We have 11 crystals that contain titanium. We want one whose formation energy is -2.39 eV/atom, give or take 0.03 eV/atom. Candidates are calculated one by one with PBEsol in VASP 6.6.1. The table below gives the known mean atomic mass of each candidate.

```
candidate          mean atomic mass (u)
TiMnO4 (Pmn2_1)                      28
TiSi (Cmcm)                          38
Ti2NbC3 (Immm)                       37
TiNb (I4_1/amd)                      70
Ti3Co7Mo3 (R3m)                      65
TiRh (WC type)                       75
TiMoSi4 (Amm2)                       43
Zr2Ti2SiGe (C2/m)                    63
TiAl4Cu (Cmme)                       37
Ti2W3 (I4/mmm)                      129
TiAlCoCu (Pmmm)                      49
```

We use a rule from earlier results for crystals that contain titanium. A higher mean atomic mass usually comes with a higher formation energy. This guides the choice.

The first candidate is Ti2W3. Its formation energy comes out at -0.01 eV/atom.

This is above the target. Next comes TiMnO4, whose mean atomic mass is lower: 28 u. It gives -2.40 eV/atom.

This crystal meets the target of -2.39 eV/atom. The search is complete.